# Search over share of F replaced by H for a target effective hole mass of KF (rock salt)

Target: an effective hole mass of 1.090 mₑ (tolerance 0.008 mₑ) for KF (rock salt), to be reached by adjusting the share of F replaced by H. Method PBEsol, code Quantum ESPRESSO. The choice of setting is restricted to 25, 50, 75 and 100 %.

The search begins at 75 %, which gives 1.114 mₑ. The value is too high, and a single point gives no direction. A second run at 25 % gives 1.172 mₑ. A straight line through the last two runs reaches the target at about 96 %. The nearest available setting is 100 %, which gives 1.076 mₑ. No setting meets the tolerance. 75 % and 100 % are neighbours and bracket the target of 1.090 mₑ, but neither result is close enough. The closest is 100 %, with 1.076 mₑ. Linear interpolation between the two reaches 1.090 mₑ at about 91 %.